This section shows how to search a set of 11 crystals that contain boron for a bulk modulus of 263.5 GPa, within 8.0 GPa. The bulk modulus of each candidate is calculated in turn with PET-MAD-S 1.6 in UPET. Before we begin, it is helpful to see the volume per atom of each candidate. The values in the table come from earlier calculations.

```
candidate  structure  volume per atom (Å³)
TaNbB2        P4/mmm                 12.29
Ga6BSb7          R3m                 27.29
AlB4As5          R3m                 15.35
InBAsP          P3m1                 19.33
Li3AgB4C4       P2/m                  8.35
InB5N6          P31m                  7.11
WMoB4          P-3m1                  9.14
W2Mo2BP         P2_1                 14.03
TiWBC            R3m                 10.67
B5PN4            R3m                  6.85
AlB3P2N2        Amm2                 10.10
```

Earlier results for crystals that contain boron show that those with a larger volume per atom mostly have a lower bulk modulus. We use this trend to guide our choice.

The first candidate is B5PN4, with a calculated bulk modulus of 292.7 GPa. Because this is too high, the next run is for WMoB4, a crystal with a larger volume per atom (9.14 Å³). It yields 261.6 GPa. With this result we have found the crystal we were looking for, and no further candidates need to be examined.